# Target effective electron mass: a search through crystals that contain gallium

Calculations with PBEsol in CP2K were run on 13 crystals that contain gallium, one at a time, to find one whose effective electron mass reached 0.390 mₑ within 0.020 mₑ. Values of band gap from earlier calculations, one per candidate:

| candidate | structure | band gap (eV) |
|---|---|---|
| Ga3AsP2O12 | C2 | 3.6 |
| Al2GaInO6 | P-3m1 | 2.4 |
| Al4GaAs5 | I-4 | 1.4 |
| ScGa2BP4 | Pm | 0.5 |
| NbGaO4 | P2/c | 3.0 |
| AlGaIn2S5O | Cm | 0.6 |
| AlGaIn2N4 | Cm | 0.5 |
| MgAl3GaCdO8 | R3m | 2.9 |
| AlGa3B2N6 | Cm | 2.8 |
| Ga2B3PN4 | Imm2 | 0.9 |
| Al4GaSb5 | I-4 | 0.9 |
| Ga2InN3 | Imm2 | 0.6 |
| MnGa2O4 | spinel | 0.9 |

Previous results for crystals that contain gallium had shown that the effective electron mass was mostly larger where the band gap was larger. This was used to pick candidates.

A first calculation on Ga3AsP2O12 gave an effective electron mass of 0.586 mₑ. Result too high. Moved to a smaller band gap with AlGa3B2N6 (2.8 eV): 0.384 mₑ. Its result lay within the tolerance, so this was the crystal looked for. The search ended after two runs.